## Searching crystals of space group R3m for a chosen density

The goal is a crystal with a density of 4.5 g/cm³, within 0.1 g/cm³, from a pool of 13 crystals of space group R3m. Calculations with PBEsol+D3, run in SIESTA, check the candidates one by one.

The mean atomic masses of all candidates are known from the start:

```json
[
  {"candidate": "GaSbTeSe2", "mean atomic mass (u)": 95.41},
  {"candidate": "NaHO", "mean atomic mass (u)": 13.33},
  {"candidate": "CdZnS2", "mean atomic mass (u)": 60.48},
  {"candidate": "In6BAs7", "mean atomic mass (u)": 87.44},
  {"candidate": "ZnCdSe2", "mean atomic mass (u)": 83.93},
  {"candidate": "AlTlAsP", "mean atomic mass (u)": 84.31},
  {"candidate": "BiSbS3", "mean atomic mass (u)": 85.38},
  {"candidate": "BiSbTeSe2", "mean atomic mass (u)": 123.26},
  {"candidate": "MgGaInSe4", "mean atomic mass (u)": 74.96},
  {"candidate": "Al2Ga3P5", "mean atomic mass (u)": 41.80},
  {"candidate": "In5As2P3", "mean atomic mass (u)": 81.69},
  {"candidate": "GaAlAs2", "mean atomic mass (u)": 61.64},
  {"candidate": "InSe", "mean atomic mass (u)": 96.90}
]
```

The search is guided by earlier results for crystals of space group R3m, in which a higher mean atomic mass usually came with a higher density. We begin with In6BAs7. Its density comes out as 5.5 g/cm³. The value is above the target, so the next choice is GaAlAs2, with a lower mean atomic mass of 61.64 u, and it gives 4.5 g/cm³. This is the crystal the search was looking for, found after two runs.